The question was which of 13 crystals of three elements reaches a band gap of 3.514 eV within 0.100 eV, and we answered it by calculating one candidate at a time with HSE06 in the unnamed code. The crystal structures had been relaxed beforehand with PBE. The candidates and their known mean atomic mass are as follows.

```
candidate  structure  mean atomic mass (u)
SnPb6Se7      I4/mmm                 136.8
GaIn4As5       I-4m2                  90.4
Sc2GaN3         Immm                  33.6
TiMnO3           R-3                  30.2
Zr3HfO8         C222                  48.3
Cu3AgO2         R-3m                  55.1
NaFeO2          C2/m                  27.7
HfGeO4        I4_1md                  52.5
Nb3V2N5         C2/m                  45.1
Si4Ge5Sn       I-4m2                  59.4
Al2CdS4       spinel                  42.1
Lu2YN3          Immm                  80.1
Zn5Te2S3         R3m                  67.8
```

The choice is guided by earlier results for crystals of three elements, in which a higher mean atomic mass mostly came with a smaller band gap.

The search began with Zr3HfO8, with a result of 5.606 eV.

Too high, so a higher mean atomic mass was needed next. GaIn4As5, with a mean atomic mass of 90.4 u, yields 0.207 eV.

The last two results, taken on a straight line, call for a mean atomic mass near 64.6 u, and the best match remaining, Zn5Te2S3 with 67.8 u, gives 1.176 eV.

As this falls short of the target, we moved to Cu3AgO2, a crystal with a lower mean atomic mass (55.1 u), which gives 1.810 eV.

Since the result is too low, we chose HfGeO4, whose mean atomic mass is lower at 52.5 u, and obtained 3.465 eV.

The result falls within the tolerance, so this is the crystal the search was looking for.